Search among crystals of four elements for a target effective electron mass

Objective: an effective electron mass of 0.330 mₑ ± 0.060 mₑ among 13 crystals of four elements. Method: GLLB-SC in GPAW 26.7.0, one candidate per run. The geometries were taken from a previous relaxation with r2SCAN.

Starting point: band gap per candidate, from earlier calculations.

```
candidate,structure,band gap (eV)
Al2InAs2P,I-4m2,2.259
GaInCdSe4,I-4,2.226
HfSnTe2Se2,C2,1.056
YScC3N6,Cm,4.239
MgGeSnS3,P3m1,0.706
Zn3Cd3TeS5,P3m1,0.839
TlPbI2Br,Pmmm,2.461
Sr2HfTiO6,Amm2,4.906
SnPbBr2F2,P4mm,3.721
AgCNO,R3m,3.882
Si2GeSnO8,P3,6.669
Cs2AgSbCl6,Fm-3m,2.412
NaLiNb2O6,R3,5.721
```

Guiding rule, from earlier results for crystals of four elements: the band gap and the effective electron mass mostly rise together, so a larger band gap points to a larger effective electron mass. First candidate: TlPbI2Br. Calculated effective electron mass: 0.645 mₑ. Too high. Moving to a smaller band gap, HfSnTe2Se2 (1.056 eV) is calculated and yields 0.522 mₑ. The result is too high. MgGeSnS3, with a smaller band gap (0.706 eV), follows and gives 0.336 mₑ. This is the crystal that was looked for, and the search ends.